# Tuning the mean nearest-neighbour distance of Mg2TeS (P4/mmm) by pressure

Calculations (r2SCAN, VASP 6.6.1) are used to find at which pressure the mean nearest-neighbour distance of Mg2TeS (P4/mmm) equals 2.7621 Å, to within 0.0050 Å. Calculations can be carried out at 0, 2, 4 and 8 GPa and at no other settings.

At 8 GPa, 2.6994 Å is obtained. Because pressure usually brings the atoms closer together, and the value obtained so far is too low, the search was moved to 4 GPa. This run gave 2.7411 Å. By a straight line through the two latest results, the target lies at about 2.0 GPa. The run at 2 GPa, nearest to it, gives 2.7654 Å. The value is within the tolerance, and the search was stopped here, after three runs.

The runs described above are tabulated below in order of execution.

```
pressure (GPa),mean nearest-neighbour distance (Å)
8,2.6994
4,2.7411
2,2.7654
```